# Finding a crystal with the right basal-plane lattice thermal conductivity at 300 K among crystals of space group R-3m

The task is to pick, from 8 crystals of space group R-3m, the one whose basal-plane lattice thermal conductivity at 300 K is 7 W/(m K) within 1 W/(m K). We work through the candidates one by one, using PET-MAD-S 1.6+D3(BJ) in UPET.

Each candidate's mean atomic mass is known in advance and appears in the table.

| candidate | mean atomic mass (u) |
|---|---|
| MgTe | 76.0 |
| CdI2 | 122.1 |
| CdCl2 | 61.1 |
| BeTe | 68.3 |
| LiAlO2 | 16.5 |
| HfS2 | 80.9 |
| ZnTe | 96.5 |
| NaCoO2 | 28.5 |

A useful pattern from earlier results: among crystals of space group R-3m, a higher mean atomic mass mostly comes with a lower basal-plane lattice thermal conductivity at 300 K. We will use this as a guide.

Our first calculation is for BeTe, with a result of 26 W/(m K). Too high. The next candidate should have a higher mean atomic mass, so we take ZnTe, at 96.5 u, and get 7 W/(m K). This lies within the tolerance, so the search ends with this crystal.